Among 10 crystals of space group I4/mmm, I looked for one with a minimum direct gap of 3.89 eV to within 0.20 eV. The calculations were done with HSE03 in VASP, one candidate at a time. Before these calculations, the structures had been relaxed with r2SCAN.

The mean atomic mass of each candidate is already known and is listed below.

| candidate | mean atomic mass (u) |
|---|---|
| Na2PdI6 | 102 |
| Pb3Te2S | 151 |
| Sr2TiO4 | 41 |
| Cs2PdI6 | 126 |
| Na3ScI4F2 | 66 |
| Na3ScCl4F2 | 29 |
| Sr2HfO4 | 60 |
| Na3ScBr4F2 | 47 |
| Li2PdI6 | 98 |
| Sc3InN4 | 38 |

Earlier results for crystals of space group I4/mmm show that those with a higher mean atomic mass mostly have a smaller minimum direct gap, so I used that to guide the choice.

I started with Cs2PdI6, which gave 1.35 eV. Since the result is below the target, I moved to a lower mean atomic mass and took Na3ScI4F2 (66 u), which gave 3.76 eV. That matches the target of 3.89 eV within the tolerance, so this is the crystal I was looking for. It took two runs to find it.